Search for the strain along [0001] under uniaxial stress that gives BaCO3 (R3m) a target minimum direct gap

At which strain along [0001] under uniaxial stress does BaCO3 (R3m) have a minimum direct gap of 5.25 eV? A deviation of up to 0.01 eV is accepted. The search uses r2SCAN calculations run in VASP 6.6.1. No runs can be made at settings other than 0, +1.5, +3 and +4.5 %.

Run 1: +4.5 %. Result: 5.17 eV. The first run used a setting at one end of the range. Its result was too low. Only settings on one side now remain. The next run uses +3 %. It gives 5.24 eV. This lies within the tolerance. The search ends after two runs.